Which of 12 crystals with the zinc-blende structure has a minimum direct gap of 1.793 eV, within 0.300 eV? The minimum direct gap is calculated for one candidate at a time, with HSE06 in VASP. These calculations start from structures relaxed with a different method, PBEsol. All candidates have a known mean atomic mass. The table gives these values.

| candidate | mean atomic mass (u) |
|---|---|
| MgSe | 51.6 |
| CdS | 72.2 |
| YP | 59.9 |
| CuI | 95.2 |
| ZrC | 51.6 |
| InP | 72.9 |
| ZnSe | 72.2 |
| AlP | 29.0 |
| BeO | 12.5 |
| PbS | 119.6 |
| BSb | 66.3 |
| BN | 12.4 |

Among crystals with the zinc-blende structure, a higher mean atomic mass mostly goes with a smaller minimum direct gap. This follows from earlier results and guides the search. YP is the first candidate. It gives 2.365 eV. Too high. A crystal with a higher mean atomic mass is next. BSb has 66.3 u and gives 3.605 eV. The result for BSb moved away from the target, against the rule of thumb. So the mean atomic mass is not all that counts. The search goes on. Since the value is too high, we move to a higher mean atomic mass. The candidate is CuI (95.2 u), which gives 2.737 eV. The result is above the target. The next choice is PbS, with a higher mean atomic mass of 119.6 u. It gives 1.806 eV. The result is close enough to the target of 1.793 eV. This crystal is the answer, found after four runs.